Of 10 crystals of space group P6_3mc, we looked for one with a minimum optical phonon frequency of 56.2 cm⁻¹ to within 4.0 cm⁻¹, calculating the minimum optical phonon frequency with LDA in VASP 6.6.1 for one candidate at a time. Values of mean nearest-neighbour distance for all candidates were already available from earlier calculations:

```
candidate,mean nearest-neighbour distance (Å)
SiC,1.878
TiGeC2,1.985
NaMgP,2.611
NaCdP,2.600
ZnS,2.297
MoSiC2,1.916
HgS,2.526
MgS,2.423
AlB2N3,1.588
MoSeS,2.425
```

For crystals of space group P6_3mc, a larger mean nearest-neighbour distance had mostly come with a lower minimum optical phonon frequency in earlier results, so the search followed that trend.

First, HgS was calculated and gave 22.7 cm⁻¹. This was too low, so the next candidate had a smaller mean nearest-neighbour distance: MgS, at 2.423 Å. It gave 60.1 cm⁻¹. That matched the target of 56.2 cm⁻¹, so the search stopped after two runs.